Search over pressure for the mean nearest-neighbour distance of AlCuPtRh (F-43m)

This section finds, by PBE calculations in CP2K, the pressure at which the mean nearest-neighbour distance of AlCuPtRh (F-43m) comes within 0.002 Å of 2.635 Å. Calculations are available only at 0, 3, 6 and 9 GPa.

The search begins at 0 GPa with a result of 2.648 Å.

It is known that pressure usually brings the atoms closer together. As the value so far is too high, the search continued with 6 GPa. The result was 2.621 Å.

By a linear estimate from the two latest runs, the target lies at about 2.9 GPa. The run is made at 3 GPa, the nearest possible setting, and gives 2.634 Å.

The deviation from the target 2.635 Å is within the tolerance, so the search stops here.

All runs described above are listed below in the order in which they were carried out.

```
pressure (GPa)  mean nearest-neighbour distance (Å)
0                                             2.648
6                                             2.621
3                                             2.634
```